This section describes a search for the pressure at which the calculated volume per atom of Ca4CI4 (I4/mmm) equals 28.423 Å³ within 0.100 Å³. All runs used SevenNet-0 as implemented in SevenNet. Runs are available at 0, 1.5, 3 and 4.5 GPa and at no other settings.

We began at 0 GPa, which yields 29.513 Å³. The value obtained so far is too high. Since pressure lowers the volume per atom, the next run was made at 1.5 GPa, which gives 28.482 Å³. This lies within the tolerance, and the search ends here.